The aim here is to find the biaxial strain in the (001) plane at which W3MoSe8 (Imm2) has a strain normal to the plane of -0.296 %, to within 0.070 %, using CHGNet 0.3.0+D3(BJ) in the chgnet package. We can run calculations at -1, -0.5, +0.5 and +1 %, and at no other settings.

The first run, at -0.5 %, gives 0.378 %. It is well established that a crystal that is stretched in a plane usually gets thinner across it. With the current value too high, the sensible next choice is +1 %, and it yields -0.542 %.

From a linear estimate based on the last two runs, the target lies at about +0.60 %. Running at +0.5 %, the nearest available setting, yields -0.279 %. With the result inside the tolerance around the target of -0.296 %, the search is complete.